# Selecting from germanium-doped crystals by substitution energy

Among 10 germanium-doped crystals, we looked for a substitution energy of 0.631 eV, within 0.100 eV. The substitution energy was computed with MACE-MPA-0 in MACE 0.3.16 for one candidate at a time.

We list below the change in volume per atom of each candidate. The values come from earlier calculations.

| candidate | crystal structure | defect | change in volume (%) |
|---|---|---|---|
| Si4SnC5 | Cm | Ge-doped, cell of 30 atoms | 0.993 |
| In4SbP3 | P-43m | Ge-doped, cell of 32 atoms | -1.204 |
| Al2SbAs | P-4m2 | Ge-doped, cell of 32 atoms | 0.676 |
| GaB2P3 | I-4m2 | Ge-doped, cell of 30 atoms | 0.865 |
| SrCuSb | P6_3/mmc | Ge-doped, cell of 24 atoms | -0.983 |
| ZrHfSi2O8 | I-4 | Ge-doped, cell of 24 atoms | 1.670 |
| AlGa3In2Sb6 | P3m1 | Ge-doped, cell of 36 atoms | -0.957 |
| Al2In4Sb3As3 | P3m1 | Ge-doped, cell of 36 atoms | -1.113 |
| CaZn2P2 | P-3m1 | Ge-doped, cell of 30 atoms | 1.271 |
| TiTa2C3 | P-3m1 | Ge-doped, cell of 24 atoms | 4.710 |

Among germanium-doped crystals, a larger change in volume per atom mostly goes with a higher substitution energy, according to earlier results. This trend guided the search.

The first candidate is Ge-doped In4SbP3. Its substitution energy is 0.194 eV. The result falls short of the target. Ge-doped AlGa3In2Sb6, with its larger change in volume per atom of -0.957 %, gives 0.659 eV. Its value matches 0.631 eV within the tolerance, so this crystal is the one we looked for.